Which of the crystals that contain boron has the wanted effective hole mass?

In this part we want to find which of 16 crystals that contain boron has an effective hole mass of 0.48 mₑ, within 0.03 mₑ. The effective hole mass is calculated for one candidate at a time with LDA in CP2K. For each candidate, the band gap is known from previous calculations:

```
candidate    structure  band gap (eV)
B4P3N            P-43m           0.59
BPS2O2              C2           2.34
Al2BAs2P         I-4m2           0.71
ScIn2BN4          P3m1           0.82
GaInB2N4            Pm           0.78
AlGaB2N4          P3m1           3.57
Al5BPN5           P3m1           1.56
BSb        zinc blende           0.76
BN                 R3m           4.02
AlInB2N4          P3m1           0.93
BN                Fmm2           3.34
B4PN3            P-43m           1.75
Al3BN4              Cm           4.21
ScBN2           Pmn2_1           0.68
InBN2           Pmn2_1           1.19
InBN2            P-4m2           0.93
```

Our choice was guided by earlier results for crystals that contain boron, where those with a larger band gap mostly also have a larger effective hole mass.

The first candidate is ScIn2BN4, and its effective hole mass comes out as 0.71 mₑ.

Since this is too high, the next candidate should have a smaller band gap. We chose B4P3N (0.59 eV) and got 0.27 mₑ.

A linear estimate based on the last two results gives a band gap of about 0.70 eV. Of the remaining crystals, Al2BAs2P is closest at 0.71 eV, and its result is 0.27 mₑ.

That falls short of the target. Moving to a larger band gap, we tried GaInB2N4 at 0.78 eV, which gives 0.49 mₑ.

So this is the crystal we were looking for.